The aim is to find the biaxial strain in the (001) plane at which the mean nearest-neighbour distance of CrO (P4_2/mmc) reaches 1.984 Å, within 0.001 Å. Calculations with r2SCAN in VASP are used to answer this. The choice is limited to -1.6, -0.8, 0, +0.8 and +1.6 %, because runs were possible only at these settings.

The first run, at +0.8 %, gives 1.994 Å.

Up to this point the value was too high. It is known that stretching a crystal usually moves its atoms apart, so the search moved to 0 % and obtained 1.991 Å.

The last two runs give a linear estimate of about -1.87 %. The nearest setting to this is -1.6 %, where the result is 1.984 Å.

The difference from the target is within the tolerance, and the search was complete after three runs.

The complete set of runs, in the order in which they were made, is shown in the table below.

```json
[
  {"strain (%)": 0.8, "mean nearest-neighbour distance (Å)": 1.994},
  {"strain (%)": 0, "mean nearest-neighbour distance (Å)": 1.991},
  {"strain (%)": -1.6, "mean nearest-neighbour distance (Å)": 1.984}
]
```